Looking through crystals of space group P-3m1 for a set formation energy

Among 10 crystals of space group P-3m1, we look for a formation energy of -1.4550 eV/atom, within 0.0900 eV/atom. Calculations with r2SCAN in the unnamed plane-wave code handle one candidate at a time. The following table shows the mean nearest-neighbour distance of each candidate. These values come from earlier calculations.

| candidate | mean nearest-neighbour distance (Å) |
|---|---|
| Rb2PtC2 | 2.164 |
| Nb4Ru2CN | 2.315 |
| AlGaAg2O4 | 1.994 |
| Cs2PtC2 | 2.233 |
| RuMo | 2.665 |
| LuGa2InO6 | 1.989 |
| K2PtC2 | 2.103 |
| K3NaTe2O8 | 2.034 |
| Al3Ag2 | 2.585 |
| Nb3SnPb2O9 | 2.191 |

For crystals of space group P-3m1, the mean nearest-neighbour distance and the formation energy tend to rise together. Earlier results show that a larger mean nearest-neighbour distance mostly means a higher formation energy. The search follows that hint.

We start with K2PtC2. The calculation gives -0.2269 eV/atom.

The result is too high. The next pick is LuGa2InO6, with a smaller mean nearest-neighbour distance of 1.989 Å. It returns -2.4670 eV/atom.

The last two results define a straight line. It reaches the target at a mean nearest-neighbour distance of roughly 2.041 Å. K3NaTe2O8, at 2.034 Å, is the nearest candidate left, and it gives -1.5084 eV/atom.

That makes this crystal the answer. It took three runs to find it.